**Crystals of three elements: search for a set minimum direct gap**

The target was a minimum direct gap of 0.9 eV, within 0.2 eV, among 13 crystals of three elements. Each candidate was calculated separately with PBE in Quantum ESPRESSO 7.5. Before these calculations, all structures had been relaxed using PBEsol. Each candidate was listed with its mean atomic mass, which was known beforehand.

| candidate | structure | mean atomic mass (u) |
|---|---|---|
| GaIn2N3 | Cm | 56.90 |
| K4BeP2 | R-3m | 32.48 |
| HgGeSe2 | Pmn2_1 | 107.79 |
| Zr3HfO8 | I-42m | 48.35 |
| ZrTiO4 | P-4m2 | 33.85 |
| Zr3HfSe8 | P-4m2 | 90.33 |
| PdSeO4 | C2/c | 41.56 |
| LuScO3 | P2_1/m | 53.58 |
| Cd4HgTe5 | R3m | 128.82 |
| YScN2 | P3m1 | 40.47 |
| CaCd2P2 | P-3m1 | 65.37 |
| AgNbO3 | Cmcm | 49.75 |
| Sc2GaN3 | P-3m1 | 33.61 |

For crystals of three elements, earlier results showed that the minimum direct gap was mostly smaller where the mean atomic mass was higher. The search made use of this. Calculation began with Cd4HgTe5, whose minimum direct gap came out at 0.3 eV. The value lay below the target. HgGeSe2, with a lower mean atomic mass of 107.79 u, was calculated next and gave 0.5 eV. From the last two results, a straight line gave a mean atomic mass of roughly 65.73 u for the target. CaCd2P2, with 65.37 u, was nearest among those left and gave 0.9 eV. The result matched the target of 0.9 eV within the tolerance, so this crystal was the one sought.